Pressure needed for a chosen mean nearest-neighbour distance in TiPdGe (half-Heusler)

For TiPdGe (half-Heusler), we look for the pressure that brings the mean nearest-neighbour distance to 2.506 Å, to within 0.004 Å, using LDA calculations in SIESTA. The available settings are limited to 0, 5, 10 and 20 GPa.

We start at 0 GPa, which gives 2.531 Å.

10 GPa comes next, because the value is too high and pressure usually brings the atoms closer together. This run gives 2.485 Å.

The last two runs, joined by a straight line, suggest about 5.4 GPa. At 5 GPa, the nearest setting on offer, the result is 2.507 Å.

That is within tolerance of the target, so the search stops here after three runs.